The density of PbSb2O6 (P-31m) as a function of pressure

At which pressure does the density of PbSb2O6 (P-31m) come to 7.028 g/cm³, within 0.030 g/cm³? We answer this with PET-OMAD-S calculations in UPET. Runs are available at 0, 2.5, 5 and 7.5 GPa and at no other setting.

Our first run uses 7.5 GPa and returns 7.366 g/cm³.

It is known that pressure raises the density. As the present result is too high, the search continues with 5 GPa and finds 7.206 g/cm³.

Drawing a straight line through the last two results places the target near 2.2 GPa. We take 2.5 GPa, the nearest setting we can use, and obtain 7.033 g/cm³.

That meets the target of 7.028 g/cm³ within the tolerance, and the search stops after three runs.